## Screening crystals that contain hafnium for a set band gap

Which of 15 crystals that contain hafnium has a band gap of 2.60 eV, within 0.10 eV? We calculate the band gap of one candidate at a time with PBE in GPAW 26.7.0.

The table below shows the mean nearest-neighbour distance of every candidate, taken from earlier calculations.

| candidate | mean nearest-neighbour distance (Å) |
|---|---|
| HfSiN2O (Cm) | 1.79 |
| NaHf2CuSe5 (Cmcm) | 2.63 |
| CaHfTa2O8 (P2) | 1.99 |
| Hf2Nb4B3C2 (C2) | 2.23 |
| HfAlC2 (R-3m) | 2.24 |
| HfTiNi2Sn2 (Pmn2_1) | 2.57 |
| HfSi2SnO8 (Cmmm) | 1.86 |
| HfMnP (P4/nmm) | 2.48 |
| HfAl2CdO6 (P-3m1) | 1.93 |
| HfGe (rock salt) | 2.72 |
| Zr3HfS8 (Pmmm) | 2.70 |
| Hf2SeSCl4 (P4/mmm) | 2.50 |
| HfTi2SnS8 (C222) | 2.42 |
| Hf7NbC4 (R3m) | 2.24 |
| Hf4CN3 (Pm-3m) | 2.29 |

Earlier results for crystals that contain hafnium show that those with a larger mean nearest-neighbour distance mostly have a smaller band gap. This trend guides the choice of candidates.

1. The search starts with HfTi2SnS8. Its band gap is 0.31 eV.
2. Since the value lies below the target, we choose HfSi2SnO8 for its smaller mean nearest-neighbour distance, 1.86 Å. Its result is 2.58 eV.

This crystal fits the target, and the search finishes after two runs.